## Screening of crystals that contain lithium with respect to Debye temperature

The aim was to find which of 9 crystals that contain lithium has a Debye temperature of 191.18 K to within 20.00 K. Candidates were calculated one after another with UPET 0.3.1 at the PET-OMat-S level.

Earlier calculations provide the volume per atom for every candidate. These values are given below.

\begin{tabular}{lrr}
\hline
candidate & structure & volume per atom (Å³) \\
\hline
LiCeBi & half-Heusler & 27.134 \\
NaLiCo2O4 & C2/m & 8.950 \\
LiMgSb & half-Heusler & 21.449 \\
NaLiIn2Se4 & C222\_1 & 30.784 \\
Rb2Li2SeS & Pmm2 & 25.700 \\
Li2ScGaO4 & C2/m & 9.828 \\
LiFeN & P6\_3mc & 10.717 \\
LiNbO3 & R-3 & 11.621 \\
LiSbTe2 & Imma & 28.552 \\
\hline
\end{tabular}

The choice of the next candidate was based on earlier results for crystals that contain lithium, according to which a larger volume per atom is mostly accompanied by a lower Debye temperature.

A value of 440.50 K was obtained for the first candidate, LiFeN. As the value was too high, LiMgSb was taken next because of its larger volume per atom of 21.449 Å³. A value of 264.14 K was obtained. Fitting a straight line to the last two results pointed to a volume per atom of about 25.889 Å³. Next was Rb2Li2SeS, with 25.700 Å³, the nearest available. Result: 239.33 K. Since the value exceeded the target, LiSbTe2, with a larger volume per atom of 28.552 Å³, was calculated next, yielding 206.60 K. With this value, the crystal sought was found, and no further candidates were examined.